This section searches 8 crystals that contain vanadium for a mean nearest-neighbour distance of 2.50 Å, with a tolerance of 0.02 Å. We compute the mean nearest-neighbour distance of one candidate after another with PBE in GPAW. Each candidate comes with a known mean atomic mass, listed here.

```
candidate  structure  mean atomic mass (u)
VOs2Si       Heusler                   115
HfVGa4          Pmmm                    85
HfVAsP          Imm2                    84
Zr4V4ReW3       C2/m                   109
TaVC2         P4/mmm                    64
TaVO4           Cmmm                    49
TaVIr2        P4/mmm                   154
ScV2N2Cl       P-6m2                    35
```

Earlier results for crystals that contain vanadium show that those with a higher mean atomic mass mostly have a larger mean nearest-neighbour distance. This guides the choice of candidates.

For Zr4V4ReW3, our first candidate, the calculation yields 2.78 Å. We are above the target and move to TaVC2, whose mean atomic mass of 64 u is lower. This gives 2.17 Å. The last two results, joined by a straight line, point to a mean atomic mass of about 88 u. Of the candidates left, HfVGa4 (85 u) comes closest, and its calculation returns 2.64 Å. From a linear estimate through the last two points, the target requires a mean atomic mass near 79 u. The nearest remaining candidate is HfVAsP, at 84 u, which gives 2.53 Å. After four runs, the search ends without a match. The results so far, together with the rule that guides the search, place the wanted crystal at a mean atomic mass between 64 u and 84 u, but none of the untried candidates falls in that range. The closest result belongs to HfVAsP, at 2.53 Å.